We are looking for a crystal among 10 point defects in crystals that contain nitrogen whose change in volume per atom is -1.958 %, to within 0.200 %. Each candidate is calculated with r2SCAN in the unnamed plane-wave code, one after the other. The table below lists the distance to the site's neighbours of each candidate, taken from earlier calculations.

| candidate | crystal structure | defect | mean distance to neighbours (Å) |
|---|---|---|---|
| Sc3GeN2 | P6_3/mmc | As-doped, cell of 36 atoms | 2.507 |
| W2MoN3 | P3m1 | 6.25% Zr | 2.189 |
| ScAl2GaN4 | Pm | Cd-doped, cell of 32 atoms | 2.180 |
| GaN | rock salt | 12.5% Co | 2.068 |
| YZrN2 | R-3m | Nb-doped, cell of 28 atoms | 2.309 |
| AlGa7N8 | P3m1 | 3.57% Mg | 2.026 |
| Al2PN | C222 | O-doped, +0.8% biaxial strain in the (110) plane, cell of 32 atoms | 2.052 |
| Li3N | P6/mmm | C-doped, cell of 32 atoms | 2.114 |
| Sc3InN2 | P6_3/mmc | 6.25% P | 2.416 |
| CN | Pnnm | B-doped, cell of 32 atoms | 1.539 |

Earlier results for point defects in crystals that contain nitrogen show that those with a larger distance to the site's neighbours mostly have a larger change in volume per atom. We use this to guide the choice of candidates.

For the first candidate, O-doped Al2PN, the result is -2.848 %. The target lies higher, so we went to a crystal with a larger distance to the site's neighbours: Cd-doped ScAl2GaN4, at 2.180 Å, which gives 2.393 %. From a linear estimate through the last two points, the target corresponds to a distance to the site's neighbours near 2.074 Å. The closest candidate left is GaN with 12.5% Co, at 2.068 Å, which yields -2.064 %. This crystal meets the target within the tolerance, so no further candidates were needed after three runs.